**Screening of crystals of space group I-4 for a chosen Debye temperature**

Which of 9 crystals of space group I-4 has a Debye temperature of 335.8 K, within 20.0 K? To answer this, the Debye temperature was calculated for one candidate at a time with PBEsol in the unnamed code. The volume per atom of each candidate, known from earlier calculations, is listed in the following table.

| candidate | volume per atom (Å³) |
|---|---|
| ScBiO4 | 26.677 |
| MgZnSiGeP4 | 20.270 |
| Sr2SiGeN4 | 13.558 |
| ZrHfGe2O8 | 10.343 |
| MgZnGe2As4 | 23.488 |
| Al5AsN4 | 12.258 |
| Na2BeSnS4 | 22.085 |
| InCu2BSe4 | 20.130 |
| ScNbS4 | 26.935 |

Since, for crystals of space group I-4, a larger volume per atom has mostly been found together with a lower Debye temperature, this trend served as a guide for the choice. For ZrHfGe2O8, the first candidate, the result is 549.3 K. Too high. A crystal with a larger volume per atom is chosen, InCu2BSe4 (20.130 Å³), and gives 284.2 K. Since the value falls short, a candidate with a smaller volume per atom comes next. That is Sr2SiGeN4 (13.558 Å³), which gives 500.8 K. At the end of the search, no candidate matched. The results so far, combined with the rule that guided the selection, narrow the expected volume per atom to values between 13.558 Å³ and 20.130 Å³. No candidate left untried falls within these bounds. The closest result, 284.2 K, was obtained for InCu2BSe4 over three runs in total.